For ZrS2 (single layer), the question was at which biaxial strain in its plane its mean nearest-neighbour distance would equal 2.556 Å, to within 0.001 Å. Runs with r2SCAN in GPAW were made to answer it. Runs were possible at -1.5, -0.75, 0, +0.75 and +1.5 % and at no intermediate or further settings.

Starting at 0 %, the first result was 2.568 Å. The value so far was too high. Since stretching a crystal usually moves its atoms apart, the next run used -0.75 %, which gave 2.562 Å. A straight line through the last two runs reached the target at about -1.50 %. The nearest available setting was -1.5 %, which gave 2.556 Å. This met the target within the tolerance, which concluded the search.